We ask at which strain along [001] under uniaxial stress the minimum direct gap of Mg2SiSnN4 (I-4) reaches 3.714 eV, within 0.005 eV, and answer with HSE06@PBE calculations in GPAW 26.7.0. We take the crystal structures as relaxed with PBEsol and do not relax them again. Runs are available at -2, -1, 0, +1 and +2 % and at no other setting.

Our first run uses 0 % and returns 3.685 eV.
The result is too low. One point does not fix the direction, so we test −1 %, which yields 3.711 eV.
With this the search reaches 3.714 eV within the tolerance and stops.